# A search through crystals of three elements for a specific shear modulus

The question is which of 12 crystals of three elements has a shear modulus of 21.24 GPa, within 5.00 GPa. The shear modulus is calculated with PBEsol in VASP 6.6.1, one candidate at a time. Previous calculations have already provided the mean nearest-neighbour distance of all candidates, as shown here:

```
candidate  structure  mean nearest-neighbour distance (Å)
Na2Cd3Te4      P-43m                                 2.89
LiInO2      P4_12_12                                 1.97
Zr2TaP3       I4/mmm                                 2.55
LaB2C2        P4/mbm                                 1.79
Al4Sb3As        P3m1                                 2.59
BaPbO2          R-3m                                 2.31
TlBiSe2         R-3m                                 3.01
SiGe5N8         R-3m                                 1.91
Al3Rh2Ru      P4/mmm                                 2.56
Ga3P2N          P3m1                                 2.15
K5Na3S4        P-43m                                 3.04
Al3GaSb4       P-4m2                                 2.66
```

Earlier results for crystals of three elements show that those with a larger mean nearest-neighbour distance mostly have a lower shear modulus. That is a useful guide when choosing the next candidate.

The first candidate is Zr2TaP3, and its shear modulus comes out at 85.52 GPa. That is too high, so the next candidate should have a larger mean nearest-neighbour distance: K5Na3S4, with 3.04 Å. It gives 8.04 GPa. A linear estimate from the last two results suggests a mean nearest-neighbour distance of about 2.96 Å. Among those left, TlBiSe2 is closest with 3.01 Å. Its result is 22.83 GPa. So this crystal is the one, found after three runs.